At which pressure does the density of Na2Li2TeSe3 (P3m1) come to 3.69 g/cm³, within 0.01 g/cm³? The question was answered with r2SCAN calculations carried out in VASP 6.6.1. Runs are available at 0, 0.5, 1 and 1.5 GPa and at no other settings, which means the setting in question can only be one of these.

The initial run is made at 0.5 GPa and gives 3.75 g/cm³. It is known that pressure raises the density. With the current value too high, this pointed the search toward 0 GPa, and the run there gave 3.68 g/cm³. The result is within the tolerance of the target, which concludes the search.